For SiO2 (P3_221), the pressure giving a maximum zone-centre phonon frequency without LO shift of 1127 cm⁻¹ (within 1 cm⁻¹) is determined by a series of PBE runs in the unnamed code. No settings other than 0, 1.5, 3 and 6 GPa were considered in the runs.

At 0 GPa, the first run yields 1130 cm⁻¹.

The first run was made at the extreme setting and gave a value that is too high, so only settings on one side remain. The next run, at 1.5 GPa, gives 1123 cm⁻¹.

No setting meets the target. The neighbouring settings 0 GPa and 1.5 GPa give results on either side of 1127 cm⁻¹, but neither lies within the tolerance. The closer of the two is 0 GPa, with 1130 cm⁻¹. Linear interpolation between them reaches the target at about 0.6 GPa.